**Finding a crystal with a specified longitudinal speed of sound among crystals with the rock-salt structure**

For 14 crystals with the rock-salt structure, the aim is to find one with a longitudinal speed of sound of 3.0 km/s (tolerance 0.2 km/s). The longitudinal speed of sound was obtained one candidate at a time, using PET-OMAD-S in UPET.

Values of mean nearest-neighbour distance known from earlier calculations are listed below for each candidate:

```json
[
  {"candidate": "NiS", "mean nearest-neighbour distance (Å)": 2.32},
  {"candidate": "BaO", "mean nearest-neighbour distance (Å)": 2.76},
  {"candidate": "CdS", "mean nearest-neighbour distance (Å)": 2.70},
  {"candidate": "SrO", "mean nearest-neighbour distance (Å)": 2.56},
  {"candidate": "CsI", "mean nearest-neighbour distance (Å)": 3.82},
  {"candidate": "NbC", "mean nearest-neighbour distance (Å)": 2.23},
  {"candidate": "NaBr", "mean nearest-neighbour distance (Å)": 2.97},
  {"candidate": "MgO", "mean nearest-neighbour distance (Å)": 2.11},
  {"candidate": "ScBi", "mean nearest-neighbour distance (Å)": 2.97},
  {"candidate": "InP", "mean nearest-neighbour distance (Å)": 2.73},
  {"candidate": "NiH", "mean nearest-neighbour distance (Å)": 1.84},
  {"candidate": "InTe", "mean nearest-neighbour distance (Å)": 3.07},
  {"candidate": "CaO", "mean nearest-neighbour distance (Å)": 2.38},
  {"candidate": "SnAs", "mean nearest-neighbour distance (Å)": 2.86}
]
```

Earlier results for crystals with the rock-salt structure indicate that those with a larger mean nearest-neighbour distance mostly have a lower longitudinal speed of sound, and the choice was guided by this. The first candidate is NiS, for which a longitudinal speed of sound of 6.0 km/s is obtained. This is too high, so a crystal with a larger mean nearest-neighbour distance is taken next: NaBr, with a mean nearest-neighbour distance of 2.97 Å. It gives 3.4 km/s. From a straight line through the two most recent results, a mean nearest-neighbour distance of about 3.07 Å is expected to meet the target. InTe, with 3.07 Å, is nearest among those left and yields 3.1 km/s. This crystal meets the tolerance and is the one that was looked for.